The aim is to find the biaxial strain in the (0001) plane that brings the density of Al4NiPt3 (R3) to 11.13 g/cm³ within 0.01 g/cm³. We calculate this with PET-OMAD-S in UPET. We compute this quantity only at -0.5, 0, +0.5 and +1 %.

The search begins at 0 %, which yields 11.24 g/cm³. So far the value is too high. The known trend that stretching a crystal usually lowers its density points toward +1 %, and the run there produces 11.12 g/cm³. This run satisfies the tolerance and completes the search.